The aim is to locate the biaxial strain in the (100) plane for which the density of TaWO5 (Amm2) comes to 7.43 g/cm³ within 0.03 g/cm³, using PBEsol in SIESTA 5.4.2. Runs are only possible at 0, +1.5, +3 and +4.5 %, so the answer has to come from one of those settings.

Starting at 0 %, the calculation yields 7.86 g/cm³.

Because stretching a crystal usually lowers its density, a result that is too high points toward +3 %. Running that setting gives 7.43 g/cm³. This is close enough to the target of 7.43 g/cm³, and the search ends after two runs.